Finding the strain along [0001] under uniaxial stress that gives Co3Rh (P-6m2) the wanted transverse strain

Which strain along [0001] under uniaxial stress gives Co3Rh (P-6m2) a transverse strain of −0.21 %, within 0.02 %? Calculations with PBEsol in VASP settle this. We can run the calculations only at -1, -0.5, +0.5 and +1 %.

We begin with −0.5 %, which gives 0.12 %. The current value is too high. Physics tells us that a crystal that is stretched in one direction usually shrinks across it. On that basis we pick +1 % next and get −0.22 %. That is close enough to the target of −0.21 %, and the search ends. Between the runs, an interpolation puts exactly −0.21 % at about +0.956 %.